Selecting from crystals that contain molybdenum by formation energy

We look for a crystal with a formation energy of -0.2910 eV/atom within 0.0300 eV/atom among 12 crystals that contain molybdenum. Each candidate gets its own PBE calculation in VASP 6.6.1.

Earlier calculations supply the volume per atom for all candidates. We list them in the table below.

```
candidate	structure	volume per atom (Å³)
LiMoP2O8	P2_1/c	12.5
NbMoN2	Pmm2	10.5
Nb2WMo	Pmm2	16.9
WMo2C3	P-6m2	10.5
MnMo3N4	P2/m	9.7
Al2Mo2CN3	P3m1	9.8
AlFe3Mo3Ge	Pm	13.9
Hf2Ta2Cr3Mo5	P6_3/mmc	16.4
Co3Ni5Mo4Sn4	P-43m	14.3
TiNiWMoGe8	Pm	16.3
TiNb2Mo5	Cm	16.3
TaAl6Cu2Mo2	Cm	15.0
```

Earlier results on crystals that contain molybdenum guide the search. In that group, crystals whose volume per atom is larger mostly have a higher formation energy. The first candidate is MnMo3N4, and its formation energy comes out as -0.3445 eV/atom. Since the value is too low, we choose Al2Mo2CN3, with a larger volume per atom of 9.8 Å³, and obtain -0.2718 eV/atom. The result satisfies the target -0.2910 eV/atom, so the search ends here. It takes two runs.